This search runs through 10 crystals that contain copper one by one. It stops at a maximum zone-centre phonon frequency without LO shift of 726 cm⁻¹, within 10 cm⁻¹. All calculations use revPBE in SIESTA.

The table below gives the known mean atomic mass of each candidate.

| candidate | structure | mean atomic mass (u) |
|---|---|---|
| Cu2O | Pn-3m | 47.7 |
| CoCu2 | P-3m1 | 62.0 |
| ScAlCu2O4 | P-3m1 | 32.9 |
| TiAlCoCu | Pmmm | 49.3 |
| Al2Cu | P-3m1 | 39.2 |
| CuRhO2 | I4_1/amd | 49.6 |
| Cu2ZnSnS4 | I-4 | 54.9 |
| Al2Cu | CdI2 type | 39.2 |
| Cu2TeSe | P-6m2 | 83.4 |
| ZrZnCu2S4 | I-4 | 51.5 |

For crystals that contain copper, mean atomic mass and maximum zone-centre phonon frequency without LO shift tend to move in opposite directions. Earlier results show a higher mean atomic mass mostly paired with a lower maximum zone-centre phonon frequency without LO shift. This steers the choice. The search starts with CuRhO2. The result is 455 cm⁻¹. Too low. ScAlCu2O4, with a lower mean atomic mass of 32.9 u, comes next. It yields 723 cm⁻¹. This is the crystal that was looked for. The search took two runs.